**Matching a wanted ionisation energy among films with (11-20) faces**

Our goal is a crystal with an ionisation energy of 4.627 eV, within 0.060 eV, among 11 films with (11-20) faces. With PBEsol in GPAW 26.7.0, we calculate one candidate at a time until we find one. The table below lists the band gap of every candidate, taken from earlier calculations.

| candidate | crystal structure | film | band gap (eV) |
|---|---|---|---|
| AlBAs2(11-20) | R3m | 5.5 Å | 0.40 |
| Zn2Hg2SeS3(11-20) | – | 8 Å, Se at the surface | 1.41 |
| AlAs(11-20) | wurtzite | 6.0 Å | 0.93 |
| Al2B3SbN6(11-20) | – | 8 Å, Sb at the surface | 2.50 |
| LiSbTe2(11-20) | R-3m | 4.3 Å | 1.08 |
| Al2TeC(11-20) | R3m | 3.6 Å | 1.46 |
| Hg2PBr(11-20) | R3m | 8.6 Å | 1.18 |
| Zn4Te2SeS(11-20) | P3m1 | 4.1 Å | 2.83 |
| GeSnTeSe(11-20) | R3m | 8.3 Å | 0.56 |
| Na3LiS4(11-20) | P-6m2 | 8.6 Å | 1.25 |
| CuCl(11-20) | wurtzite | 7.5 Å | 1.35 |

For films with (11-20) faces, earlier results suggest that a larger band gap mostly goes with a higher ionisation energy. This trend helps us decide which candidate to try next.

1. We start with Al2TeC(11-20), whose ionisation energy comes out as 5.063 eV.
2. The result lies above the target. Following the rule of thumb, we pick a crystal whose band gap is smaller, namely AlAs(11-20) (0.93 eV), and obtain 5.467 eV.
3. Against our expectation, the result for AlAs(11-20) moved away from the target, a reminder that the band gap is only a rough guide. The search continues. Since we are above the target, the next candidate should have a smaller band gap. We choose AlBAs2(11-20), whose band gap is 0.40 eV, and get 4.327 eV.
4. From the last two results, a linear estimate gives a band gap of roughly 0.54 eV. Among the candidates left, GeSnTeSe(11-20) is nearest with 0.56 eV. The result is 4.666 eV.

This crystal is therefore the one we were looking for, and the search ends here.